We determine, through calculations with PBE in VASP 6.6.1, the strain along [11-20] under uniaxial stress at which the density of ZrB2 (P6/mmm) equals 5.968 g/cm³ within 0.007 g/cm³. Runs were possible at 0, +1.2, +2.4 and +3.6 % and at no other settings, which limits the question to these points.

The search opens with a run at +1.2 %, which gives 6.021 g/cm³. The value so far was too high. Because stretching a crystal usually lowers its density, the next run used +2.4 %, which gave 5.972 g/cm³. The value is therefore acceptable, and the search concludes after two runs in total.